**Pressure and the lattice parameter a of HfTaMoC3 (P-3m1)**

Calculations with r2SCAN in GPAW 26.7.0 are used to determine the pressure at which HfTaMoC3 (P-3m1) has a lattice parameter a of 3.134 Å, within 0.003 Å. Because the runs were restricted to 0, 5, 10, 15 and 20 GPa, intermediate settings are not considered here.

A first calculation is made at 0 GPa and gives 3.179 Å.

It is known that pressure usually shortens the lattice parameters. With the current value too high, the search therefore continues at 5 GPa, where the result is 3.163 Å.

The last two runs, joined by a straight line, point to roughly 14.1 GPa. Since 15 GPa is the nearest setting available, it is calculated next and gives 3.132 Å.

The result is close enough to the target value of 3.134 Å, so the search ends after three runs.